The search determines the share of Zn replaced by Be at which the Poisson's ratio of ZnS (zinc blende) reaches 0.268 to within 0.004, using PET-OMAD-S calculations in UPET. Results are available solely for 0, 25, 50, 75 and 100 %.

At 75 % the result is 0.251. To learn which way raises the value, which is too low, a second run at 25 % follows, with 0.286.

A straight line through the last two runs reaches the target at about 51 %, and the nearest available setting, 50 %, gives 0.269. The result matches the target of 0.268 within the tolerance, so the search ends after three runs.